At which share of Zn replaced by Mg does the volume per atom of ZnSe (zinc blende) come to 26.14 Å³, within 0.20 Å³? Calculations with WC in Quantum ESPRESSO 7.5 answer this. Only the settings 0, 25, 50, 75 and 100 % are available for this search.

The initial setting is 50 %, and the result is 24.20 Å³.

The value is too low, and a single run gives no direction, so the next run uses 75 %. It yields 25.20 Å³.

By a linear estimate from the last two runs, the target lies at about 99 %. At the nearest setting, 100 %, the result is 26.19 Å³.

This meets the target: 100 % gives 26.19 Å³, after three runs.